We want the share of Ti replaced by Zr at which the bulk modulus of TiN (rock salt) reaches 270.07 GPa, within 0.90 GPa, and we find it with PBEsol calculations in VASP. Here the calculations cover 0, 25, 50, 75 and 100 % and no other settings.

Our first try is at 25 %, and it comes out at 285.67 GPa.

That is too high, and one run doesn't tell us which way to go, so we try 0 % next, which gives 300.35 GPa.

A straight line through our last two results says about 52 %. We pick 50 %, the setting nearest to it, and get 276.68 GPa.

A straight line through the last two runs hits the target at about 64 %. The nearest setting we can use is 75 %, and it gives 272.48 GPa.

If we draw a straight line through the last two points, it reaches the target near 89 %. We run the closest available setting, 100 %, and get 270.30 GPa.

We are within the tolerance now, so we can stop. In total it takes five runs.